The aim is to identify which of 12 crystals that contain tin has a band gap of 1.386 eV, within 0.200 eV. The band gap is calculated for one candidate at a time with HSE06 in VASP. The geometries were taken from an earlier relaxation with PBEsol. The mean atomic mass is known for all candidates, as shown in the table.

```
candidate   structure  mean atomic mass (u)
SiSn3O8          C2/m                 42.68
Si5Ge4Sn3        P3m1                 65.59
Hf3SnO8          P3m1                 65.18
TiSi2SnO8          P3                 29.23
NaSn2BiO6      P4/mmm                 56.54
Sr2HfSnS6       P-3m1                 66.48
Zn4SnSe2S3        R3m                 63.44
CdSn4Te5           I4                122.53
SiGeSn2          P3m1                 84.53
CsSnIBrCl      P4/mmm                 98.77
ZrSiGeSnO8       Imm2                 36.55
SnS         NiAs type                 75.38
```

For crystals that contain tin, earlier results indicate that the band gap is mostly smaller where the mean atomic mass is higher. The candidates are chosen on this basis.

A first calculation for CdSn4Te5 gave a band gap of 0.000 eV.

Being below the target, the result points to a lower mean atomic mass. For CsSnIBrCl (mean atomic mass 98.77 u), the calculation gave 0.351 eV.

To bring the value up, the next pick had a lower mean atomic mass. It was SiGeSn2, whose mean atomic mass was 84.53 u, and the result was 0.309 eV.

This step, with SiGeSn2, went the wrong way despite the rule of thumb, and the mean atomic mass alone clearly does not settle the matter. The search is continued. As the last result is too low, SnS, with a lower mean atomic mass (75.38 u), was calculated next and gave 0.000 eV.

The result for SnS moved away from the target, contrary to the rule of thumb, so the mean atomic mass is evidently not the only factor. The search continues. Being below the target, the result points to a lower mean atomic mass. For NaSn2BiO6 (mean atomic mass 56.54 u), the calculation gave 3.478 eV.

A linear estimate from the last two points places the target near a mean atomic mass of 67.87 u. The closest remaining candidate is Sr2HfSnS6, at 66.48 u, which yielded 1.476 eV.

The value falls within the tolerance, so the search was stopped at this crystal.